We want the volume per atom of La2Ti2O7 (Cmc2_1) to come to 12.70 Å³, within 0.01 Å³, and ask which biaxial strain in the (001) plane achieves this. The answer comes from rev-vdW-DF2 calculations in CP2K 2026.2. We can carry out runs at -2.25, -1.5, -0.75 and 0 % and at no other settings.

We begin at 0 % and obtain 12.77 Å³.

So far the value is too high. Physics gives a clear hint here: stretching a crystal usually gives it more volume. Following that hint, we move to −1.5 % and obtain 12.62 Å³.

A straight line through the last two runs reaches the target at about −0.70 %. The nearest setting available is −0.75 %, which gives 12.70 Å³.

The search is finished, since this value is close enough to 12.70 Å³. It took three runs.